Adjusting the biaxial strain in the (110) plane to set the volume per atom of La6InCdC2 (P4/mmm)

At which biaxial strain in the (110) plane does the volume per atom of La6InCdC2 (P4/mmm) reach 28.4 Å³, within 0.1 Å³? Calculations with MACE-MPA-0 in MACE answer this. Only a discrete set of settings can be examined here, namely 0, +0.8, +1.6 and +2.4 %.

Starting at 0 %, we find 27.8 Å³. It helps here to recall that stretching a crystal usually gives it more volume. The value obtained so far is too low, so the next run uses +0.8 %, on the side this indicates, and yields 28.0 Å³. Drawing a straight line through the last two results, we expect the target at about +2.40 %. The closest setting we can use is +2.4 %. It gives 28.6 Å³. A linear estimate from the last two runs places the target near +1.87 %. We take the nearest available setting, +1.6 %, and obtain 28.3 Å³. The run at +1.6 %, giving 28.3 Å³, meets the target of 28.4 Å³. In all, four runs were needed.